The question is which of 15 crystals that contain phosphorus has a minimum direct gap of 1.52 eV, within 0.06 eV. We calculate the minimum direct gap for one candidate at a time, with HSE06@PBE in GPAW 26.7.0. We took the crystal structures from an earlier relaxation with PBEsol. The following table gives the known mean atomic mass of the candidates.

```
candidate    structure  mean atomic mass (u)
BPSe4              I-4                 59.61
Al2In4As3P3       Pmm2                 69.24
AlGa2InP4        I-42m                 50.64
Al4GaP5           Imm2                 33.25
ZnPbPF          P4/nmm                 80.64
Al2SbP             R3m                 51.67
NaLi5P2           P3m1                 14.95
Ga2InAsP2         Imm2                 65.19
GaIn5P6           P3m1                 69.14
LaPS4              I-4                 49.69
Al2GaBP4            Cm                 32.30
GaAlP2          Pmn2_1                 39.66
BaP2C             R-3m                 52.82
B4SbAsP2          Pmm2                 37.73
SrAgP         P6_3/mmc                 75.49
```

To guide the choice, we rely on a trend seen in earlier results for crystals that contain phosphorus: where the mean atomic mass is higher, the minimum direct gap is mostly smaller.

The first calculation, for Al2In4As3P3, gives 1.38 eV. We are below the target and go to a lower mean atomic mass: the calculation for Ga2InAsP2, with a mean atomic mass of 65.19 u, yields 1.51 eV. This value matches the target of 1.52 eV, so the crystal is the one sought, and we stop here.